The question is which thickness of a film with (0001) faces gives SiO2 (P3_121) a band gap of 3.53 eV, within 0.02 eV. It was answered by calculations with PBE in VASP. The geometries used here come from an earlier relaxation with PBEsol, not with the method that produced the tabulated values. Calculations are available only at the following settings: 5.5, 9.1, 12.7 and 16.4 Å.

The search begins at 9.1 Å, which gives 3.74 eV. The value is above the target. With only one point the direction is not yet known, so we tried 5.5 Å next and got 3.54 eV. That meets the target within the tolerance, which ends the search after two runs.